Calculations with PET-OMAD-S in UPET were made, one candidate at a time, to find which of 13 crystals of space group I4/mcm had a maximum zone-centre phonon frequency without LO shift of 180.9 cm⁻¹ within 7.0 cm⁻¹. Earlier calculations had already given the mean nearest-neighbour distance of every candidate. These values are listed below.

| candidate | mean nearest-neighbour distance (Å) |
|---|---|
| InTlS2 | 2.70 |
| ZnGeTe2 | 2.86 |
| Ti2Ir | 2.62 |
| In2Cu | 2.75 |
| ZnPbS2 | 2.55 |
| Sr5Ge3H | 2.68 |
| InTe | 3.00 |
| TlPbBr3 | 3.05 |
| GaTlSe2 | 2.63 |
| InTlSe2 | 2.87 |
| InSbSe2 | 2.91 |
| InTlTe2 | 3.01 |
| ZnSnTe2 | 3.06 |

The candidates were ordered using earlier results for crystals of space group I4/mcm: in those, a larger mean nearest-neighbour distance mostly meant a lower maximum zone-centre phonon frequency without LO shift.

The calculation for ZnPbS2, taken first, gave 313.6 cm⁻¹. The value was above the target. A larger mean nearest-neighbour distance was needed, and Sr5Ge3H, at 2.68 Å, gave 792.5 cm⁻¹. Against the rule of thumb, Sr5Ge3H took the result further from the target. The mean nearest-neighbour distance was clearly not the only factor, and the search continued. Being too high, the result pointed to a larger mean nearest-neighbour distance. ZnSnTe2 (3.06 Å) was calculated next and gave 127.9 cm⁻¹. The result was too low. Next came InTlTe2, with a smaller mean nearest-neighbour distance of 3.01 Å, which gave 182.5 cm⁻¹. That result was within the tolerance, and the search among the crystals ended with this one.